Tuning the maximum zone-centre phonon frequency without LO shift of WMoO6 (P4mm) by varying the strain along [100] under uniaxial stress

Which strain along [100] under uniaxial stress brings the maximum zone-centre phonon frequency without LO shift of WMoO6 (P4mm) to 993 cm⁻¹ within 1 cm⁻¹? PBE runs in the unnamed plane-wave code decide it. Only -0.8, 0, +0.8 and +1.6 % are available as settings.

Beginning at 0 %: 986 cm⁻¹. The value is below target. One run does not show which way to go, so +0.8 % is tried next, giving 979 cm⁻¹. A straight line through the last two results points to about −0.80 %. −0.8 % is the nearest setting and gives 993 cm⁻¹. This lies within tolerance. No further runs are needed.